GaInP2 (P-4m2): setting the minimum direct gap by biaxial strain in the (001) plane

For GaInP2 (P-4m2), the question is which biaxial strain in the (001) plane gives a minimum direct gap of 1.018 eV, to within 0.008 eV. It is answered with LDA calculations in SIESTA. No settings other than -2, -1, 0, +1 and +2 % are available for calculation.

A first run at +1 % yields 0.905 eV. The result falls short of the target. To find the direction, a second run is made at 0 %, which gives 0.953 eV. From the last two runs, a linear estimate places the target at roughly −1.4 %. The run at −1 %, the nearest setting, yields 0.997 eV. Moving on in the same direction to −2 % gives 1.036 eV. No setting meets the target. −2 % and −1 % are neighbours, and 1.018 eV lies between their results, but neither is within the tolerance. The closest is −2 %, at 1.036 eV. A straight line between the two reaches 1.018 eV at about −1.5 %.